The aim is the pressure that brings the volume per atom of Al3NiRu (I4mm) to 12.983 Å³, within 0.030 Å³. Calculations with PBE in Quantum ESPRESSO 7.5 answer this. Computations were restricted to 0, 2.5, 5 and 7.5 GPa.

The first run, at 7.5 GPa, gives 12.831 Å³. Because pressure lowers the volume per atom, a value that is too low calls for 5 GPa. This gives 12.988 Å³. This lies within tolerance, so the search stops after two runs.